The question is which thickness of a film with (11-20) faces brings the work function of TaN (WC type) to 4.431 eV within 0.002 eV. It is answered by runs with PBE in the unnamed code. Runs are possible only at 4.4, 7.4, 10.3 and 13.3 Å.

A first calculation at 13.3 Å yields 4.436 eV.

The first run used an end setting. Its result is too high. So the remaining candidates all lie on one side. The run at 7.4 Å comes next. It yields 4.420 eV.

The runs at 7.4 Å and 13.3 Å bracket the target. The next run is at 10.3 Å, which lies between the two. It gives 4.430 eV.

This lies within the tolerance. The search ends after three runs.

Each run above appears in the table below. The rows follow the order of the runs.

| thickness (Å) | work function (eV) |
|---|---|
| 13.3 | 4.436 |
| 7.4 | 4.420 |
| 10.3 | 4.430 |